The question here is at which biaxial strain in the (010) plane the strain normal to the plane of Ni2Ge (Pnma) reaches 1.22 %, within 0.20 %. We answer it with PBE calculations in VASP 6.6.1. Runs can be done at -1.5, -0.75, +0.75 and +1.5 %, but not at any setting in between or beyond.

The search begins at -1.5 %, with a result of 1.58 %.

Physics helps here: a crystal that is stretched in a plane usually gets thinner across it. As the current value is too high, we move to -0.75 %. The result is 0.79 %.

Between -1.5 % and -0.75 %, two neighbouring settings, the result crosses the target of 1.22 %, yet neither result is close enough to count. The best we can offer is -1.5 %, which gives 1.58 %. Linear interpolation places the target near -1.16 %.